# Locating a prescribed longitudinal speed of sound within crystals with the Heusler structure

Which of 14 crystals with the Heusler structure has a longitudinal speed of sound of 4.505 km/s, within 0.100 km/s? The longitudinal speed of sound is calculated for one candidate at a time with PET-OMAD-S in UPET 0.3.1.

For each candidate, the mean nearest-neighbour distance is already known from previous calculations. The table below shows these values.

```
candidate,mean nearest-neighbour distance (Å)
TiAlRu2,2.606
Al2CoCu,2.497
ScGaCu2,2.641
LiAl2Pd,2.619
Al2NiRu,2.526
YInAg2,2.978
TaWMo2,2.742
ZrGaNi2,2.612
LiAlAu2,2.687
Sc2ZnCd,2.945
NbAlRu2,2.651
NbWMo2,2.742
Y2TlAg,3.172
ScGaPd2,2.725
```

Among crystals with the Heusler structure, a larger mean nearest-neighbour distance has in earlier results mostly gone together with a lower longitudinal speed of sound. The search draws on this tendency.

The first candidate is NbAlRu2. Its longitudinal speed of sound comes out as 6.532 km/s.

The value lies above the target. A larger mean nearest-neighbour distance is called for, and Sc2ZnCd, at 2.945 Å, gives 4.539 km/s.

The tolerance is satisfied. The search ends with this crystal.